### Which of the crystals of space group P3m1 meets a target density?

Among 13 crystals of space group P3m1, we seek one with a density of 9.9 g/cm³ to within 0.2 g/cm³, calculating the density with PBEsol in VASP for one candidate at a time.

Each candidate is listed below together with its mean atomic mass, which is known beforehand.

```
candidate        mean atomic mass (u)
RbKHg7                          169.9
In5AgAu6                        155.3
Y3Sc2InAs6                       76.7
Li6In5Cd                         60.7
CaMg2BiP                         65.7
Ti2TaSi3C6                       36.1
Al3BAs2P2                        37.9
NbCrMo                           80.3
SiGe2                            57.8
Zn3CdTe2Se2                      90.2
Ba3Sr2Ta2Nb2O15                  57.3
Pb6Te2SeS3                      139.5
AlGa3Sb4                         90.4
```

For crystals of space group P3m1, earlier data suggest that the density is mostly higher where the mean atomic mass is higher, which is used to direct the search. The first candidate, Li6In5Cd, gives a density of 5.3 g/cm³. The result is below the target, so Pb6Te2SeS3, with a higher mean atomic mass of 139.5 u, is calculated next and gives 6.5 g/cm³. Since the result lies below the target, the next candidate should have a higher mean atomic mass. The choice is RbKHg7 (169.9 u), giving 9.9 g/cm³. This crystal therefore meets the criterion of 9.9 g/cm³, and the search concludes after three runs.